Pressure and the band gap of ScGaO3 (R3c)

Task: find the pressure at which ScGaO3 (R3c) has a band gap of 3.825 eV (tolerance 0.030 eV). Method: PBEsol, in CP2K. The admissible settings are 0, 2.5, 5, 7.5 and 10 GPa, and no others.

Starting at 0 GPa: 3.679 eV.

The starting setting was at one end of the range, and it fell short. Hence only settings on the opposite side are left, and 2.5 GPa is tried next, giving 3.813 eV.

This is within the tolerance, and the search ends.